This search looked among 12 crystals that contain copper for one with a density of 5.817 g/cm³, within 0.200 g/cm³. Candidates were calculated one after another using PW91 in SIESTA. The mean atomic mass was available for all candidates before the search and is shown in the following table.

```
candidate,mean atomic mass (u)
Rb2Ti2Cu2PN3 (Fmm2),46.68
RbLaCuO3 (Imm2),55.99
Ni4CuAgSn2 (R-3m),80.45
BaCu2S2 (I4/mmm),65.71
InCu (P4/mmm),89.18
AlCu2Ag (P3m1),65.49
FeCu (P4/mmm),59.70
InCuO2 (R-3m),52.59
GaNiCuPd (F-43m),74.60
Cu2AuSn (Amm2),110.69
CuPd2Sb (P-6m2),99.54
NiCu2O4 (Imma),35.68
```

Among crystals that contain copper, a higher mean atomic mass mostly went with a higher density in earlier results, and the search made use of this.

The first candidate was AlCu2Ag, with a density of 7.659 g/cm³.

To bring the value down, a lower mean atomic mass was needed. Rb2Ti2Cu2PN3, with a mean atomic mass of 46.68 u, came next and gave 4.055 g/cm³.

A straight line through the last two results put the target at a mean atomic mass of about 55.88 u. Of the crystals left, RbLaCuO3 came nearest (55.99 u), and it gave 5.815 g/cm³.

With this, the crystal matching 5.817 g/cm³ had been found, after three runs.